# Nb (bcc): setting the Drude plasma energy by biaxial strain in the (001) plane

For Nb (bcc), runs with PBE in FLEUR search for the biaxial strain in the (001) plane that brings the Drude plasma energy to 9.29 eV, within 0.01 eV. Geometries come from an earlier relaxation with r2SCAN. At settings other than -3, -1.5, 0, +1.5 and +3 %, no runs can be done.

A first calculation at 0 % returns 9.14 eV. Since the value is too low and a single run cannot tell the direction, -3 % is tried next, giving 9.28 eV. This falls within the tolerance, so the search for 9.29 eV ends with two runs.